Goal: a maximum atomic spin moment of 2.3 μB, to within 0.1 μB. The candidates are 15 films with (001) faces. PBE calculations in VASP are run for one at a time.

Below is the density of states near the Fermi level of each candidate, taken from earlier calculations.

\begin{tabular}{lrrr}
\hline
candidate & crystal structure & film & DOS within 0.2 eV of the Fermi level (states/eV per atom) \\
\hline
MnO2(001) & rutile & 7.2 Å & 0.53 \\
MnFe2(001) & Fmmm & 6.0 Å & 1.37 \\
Fe4B3(001) & C2/c & 3.7 Å & 0.82 \\
MnGe(001) & P2\_13 & 4.8 Å & 0.74 \\
Fe2CuAuBi2(001) & P-4m2 & 7.6 Å & 1.06 \\
AlCo2Ru2(001) & – & 7 Å, Co at the surface & 1.55 \\
SrMnPbO4(001) & – & 12 Å, Pb at the surface & 0.12 \\
Fe2Ni3(001) & Immm & 12.6 Å & 0.98 \\
FeCo2Se4(001) & C2/m & 10.7 Å & 0.89 \\
Co2Ni2AuPt(001) & – & 13 Å, Au at the surface & 1.31 \\
Ni2Cu3(001) & – & 13 Å, Ni at the surface & 1.04 \\
LaMnSi2(001) & Cmcm & 6.0 Å & 0.52 \\
GdN(001) & rock salt & 15.0 Å & 0.02 \\
MnFe2Co2(001) & C2/m & 13.6 Å & 0.98 \\
Fe(001) & fcc & 8.7 Å & 0.97 \\
\hline
\end{tabular}

The choice is guided by earlier results. In films with (001) faces, a higher density of states near the Fermi level mostly comes with a smaller maximum atomic spin moment.

We start with Ni2Cu3(001). The result is 0.3 μB. That is too low. So a crystal with a lower density of states near the Fermi level comes next: MnO2(001), whose density of states near the Fermi level is 0.53 states/eV per atom. It gives 2.8 μB. The value is above the target. Next is MnGe(001), with a higher density of states near the Fermi level of 0.74 states/eV per atom. It gives 2.9 μB. For MnGe(001), the value went the wrong way. So density of states near the Fermi level alone does not decide the result. We continue. With the result too high, we chose FeCo2Se4(001), whose density of states near the Fermi level of 0.89 states/eV per atom was higher. Its calculation gave 1.5 μB. A straight line through the last two results puts the target at a density of states near the Fermi level of about 0.80 states/eV per atom. Of those left, Fe4B3(001) comes nearest, at 0.82 states/eV per atom. It gives 2.3 μB. The result matches 2.3 μB within the tolerance. The search among the crystals stops here.